To find a surface energy of 1.081 J/m², within 0.030 J/m², among 10 films with (100) faces that contain tin, we evaluate the candidates one at a time with PBEsol in GPAW.

The following table reports the mean nearest-neighbour distance of each candidate as known from earlier calculations.

```
candidate        crystal structure    film  mean nearest-neighbour distance (Å)
Cu3Sn(100)                    Pmmn   8.5 Å                                2.609
BaAu2Sn2(100)               P4/nmm   7.1 Å                                2.912
CuAgSn(100)                 I4/mmm   4.1 Å                                2.572
Al3Sn(100)                  I4/mmm   6.4 Å                                2.953
Sr2TiSnO6(100)                I4/m   8.4 Å                                2.038
Cu2AuSn(100)                  Ama2   6.5 Å                                2.636
InCu2Au2Sn(100)               I4mm   8.0 Å                                2.640
Sn2TeSe(100)                  C2/m  14.2 Å                                2.899
SnPb2S3(100)                  Immm   8.3 Å                                2.664
Ag3Sn(100)                    Pmmn   7.2 Å                                2.911
```

Earlier results for films with (100) faces that contain tin show that those with a larger mean nearest-neighbour distance mostly have a lower surface energy, and this guides the choice of the next candidate.

A calculation for Al3Sn(100), the first candidate, yields 0.709 J/m². Since the value is too low, the search moves to Cu3Sn(100), whose mean nearest-neighbour distance is smaller at 2.609 Å. Its result is 1.074 J/m². This crystal fits the target of 1.081 J/m², and the search concludes after two runs in total.